For B5As3N2 (Imm2), we want a lattice parameter a of 3.071 Å (within 0.005 Å) and ask which pressure gives it. Calculations with PBE in VASP were used to find out. The calculations could be done at 0, 4, 8, 12 and 16 GPa only.

The run at 0 GPa comes out at 3.095 Å.

So far the value is too high. We know that pressure usually shortens the lattice parameters, so the next step was 8 GPa, which gave 3.045 Å.

Drawing a straight line through the last two results puts the target near 3.8 GPa, so we ran the closest available setting, 4 GPa, and got 3.069 Å.

That is within the tolerance, so the search stops here.